Screening crystals of space group Pmm2 that contain germanium for maximum zone-centre phonon frequency without LO shift

The task is to find a crystal with a maximum zone-centre phonon frequency without LO shift of 319 cm⁻¹, within 20 cm⁻¹, among 15 crystals of space group Pmm2 that contain germanium. The maximum zone-centre phonon frequency without LO shift of each candidate is computed separately with PET-OMAD-S in UPET. Each candidate's mean atomic mass, known in advance, is given below.

| candidate | mean atomic mass (u) |
|---|---|
| Ti3NbSi2Ge2 | 55 |
| HfTiSiGe | 82 |
| Ge5Sn7 | 100 |
| Sc2GeTe2Se2 | 82 |
| GeSn2Pb5 | 168 |
| Si7Ge | 34 |
| Si2GeC | 35 |
| Ti2Nb2Si3Ge | 55 |
| Ge5C7 | 37 |
| Ta2W2Si3Ge | 111 |
| ZrNbSiGe | 71 |
| GeSn2C | 81 |
| Ti3MoSi2Ge2 | 55 |
| HfSi3Ge3C | 62 |
| TiTaGe2 | 94 |

Among crystals of space group Pmm2 that contain germanium, a higher mean atomic mass mostly goes with a lower maximum zone-centre phonon frequency without LO shift, according to earlier results. The search uses this rule.

Start with Si2GeC. The result is 634 cm⁻¹. The value exceeds the target, so the choice moves to a higher mean atomic mass. TiTaGe2 (94 u) gives 320 cm⁻¹. Since this agrees with the target 319 cm⁻¹, the crystal sought has been found.